# A search over crystals of space group Pmn2_1 for a chosen value of degree of spin polarisation near the Fermi level

The question is which of 9 crystals of space group Pmn2_1 reaches a degree of spin polarisation near the Fermi level of 48.42 %, within 2.00 %. We answer it by calculating one candidate after the other with PBEsol in the unnamed code.

Earlier calculations give the following values of mean nearest-neighbour distance for the candidates.

```
candidate  mean nearest-neighbour distance (Å)
ScVSn2                                    2.75
MnCoTeC                                   2.07
FeCoB2                                    1.95
NbMnGa2                                   2.62
FeRuCS                                    2.11
MnCoSeC                                   2.01
MnFeB2                                    1.96
FeRuTeC                                   2.04
MnFeP2                                    2.22
```

A useful guide comes from earlier results for crystals of space group Pmn2_1. Those with a larger mean nearest-neighbour distance mostly have a lower degree of spin polarisation near the Fermi level, so we pick candidates with this in mind.

Our first candidate, FeCoB2, has a degree of spin polarisation near the Fermi level of 68.16 %.

The value lies above the target. Moving to a larger mean nearest-neighbour distance, we calculate MnFeP2, whose mean nearest-neighbour distance is 2.22 Å, and get 49.56 %.

This is the crystal we were looking for, and the search ends here after two runs.